Let's find which of 9 crystals that contain boron reaches a density of 2.12 g/cm³, within 0.10 g/cm³. The density of each candidate comes from PBE in VASP, one at a time.

The mean atomic mass of every candidate is known in advance, so here it is.

| candidate | mean atomic mass (u) |
|---|---|
| CaB (P-3m1) | 25.44 |
| CaB3Sb3 (Pm-3m) | 62.54 |
| BAs (WC type) | 42.87 |
| NaB3 (Pmmn) | 13.86 |
| HfSi2B2 (P-6m2) | 51.26 |
| B6Se (R-3m) | 20.55 |
| Hf2TiB2 (P6/mmm) | 85.29 |
| ScB2N3 (P-3m1) | 18.10 |
| ZrB2 (P4_2/nnm) | 37.61 |

Earlier results for crystals that contain boron show that those with a higher mean atomic mass mostly have a higher density. That gives us a way to choose the next candidate.

1. Let's begin with HfSi2B2. Its density is 5.66 g/cm³.
2. The value is above the target, so we move to NaB3, with its lower mean atomic mass of 13.86 u. It gives 2.10 g/cm³.

So this crystal is the match, and the search ends after two runs.